We look for a crystal among 11 crystals of space group Immm whose density is 5.81 g/cm³, to within 0.30 g/cm³. Each candidate is calculated in turn, using PBE in VASP.

Below, the candidates are listed with their known mean atomic mass.

```
candidate	mean atomic mass (u)
Ta2VC3	74.81
Pb5Se4S	138.39
HfVB4	45.45
Cr2MoN3	40.33
ScTi2N3	30.45
RhRu2	101.68
Pt2Mo	162.04
ZrTaGe2	104.36
Ni3CuSn2	79.51
Au3BrCl2	123.62
MgScB4	18.75
```

Within crystals of space group Immm, the mean atomic masses and densities from earlier results mostly rise together. A higher mean atomic mass thus points to a higher density. This guides which candidate is tried next.

The calculation for Ta2VC3 comes first. It yields 11.72 g/cm³. Too high, so we move to a lower mean atomic mass. The candidate is MgScB4, at 18.75 u. The calculation yields 3.15 g/cm³. The target is estimated at a mean atomic mass of about 36.15 u by a straight line through the last two points, and Cr2MoN3, with 40.33 u, is the closest remaining choice. It gives 7.17 g/cm³. From a linear estimate through the last two points, the target lies at a mean atomic mass of about 33.03 u. ScTi2N3, at 30.45 u, comes closest and returns 4.98 g/cm³. After four runs, the screening stops without a suitable crystal. The wanted mean atomic mass should lie between 30.45 u and 40.33 u, given the results and the rule that guided the search. No candidate left to try falls inside this window. The nearest value came from ScTi2N3, with 4.98 g/cm³.